Selection of crystals of space group P3m1 by effective hole mass

Among 16 crystals of space group P3m1, a crystal with an effective hole mass of 0.51 mₑ within 0.02 mₑ is sought. The effective hole mass is obtained for one candidate after another from PBEsol calculations in the unnamed code.

Earlier calculations provide the band gap for each candidate. These values are given in the following table.

```
candidate	band gap (eV)
YAlInN3	1.5
Y3ScGa4In4N12	1.2
Zn4TeSe3	0.5
ScAlIn4N6	0.7
Zn6Te3Se2S	0.4
ZnCd5Se3S3	0.6
AlIn5AsP5	0.5
LaLu3O6	3.8
Mg3Zn3SeS5	1.8
KLuZnH6	0.9
Al6SbAs3P2	0.4
CdZnS2	1.2
B3SbAsP	0.4
YGa2InN4	0.8
MgZn5Te5S	0.6
KLaZnH6	1.3
```

Within crystals of space group P3m1, earlier results show a larger effective hole mass for most of those with a larger band gap. This serves as a guide in choosing among the candidates.

1. The initial candidate is Zn4TeSe3, which gives 0.24 mₑ.
2. Since the result falls short of the target, the next candidate should have a larger band gap. This is KLaZnH6 (1.3 eV), which gives 0.51 mₑ.

This crystal matches the target of 0.51 mₑ within the tolerance. The search ends after two runs.